## The maximum zone-centre phonon frequency without LO shift of TaNbC2 (P-6m2) as a function of biaxial strain in the (0001) plane

At which biaxial strain in the (0001) plane does the maximum zone-centre phonon frequency without LO shift of TaNbC2 (P-6m2) come to 638 cm⁻¹, within 3 cm⁻¹? We answer this with SevenNet-l3i5 calculations in SevenNet 0.13.0. Runs are available at -0.8, 0, +0.8 and +1.6 % and at no other setting.

The search begins at -0.8 %, which gives 657 cm⁻¹.

The opening run at the edge of the range returns a value above the target. That leaves settings on one side only, and 0 % comes next, with a result of 636 cm⁻¹.

The value is close enough to the target, so the search concludes after two runs.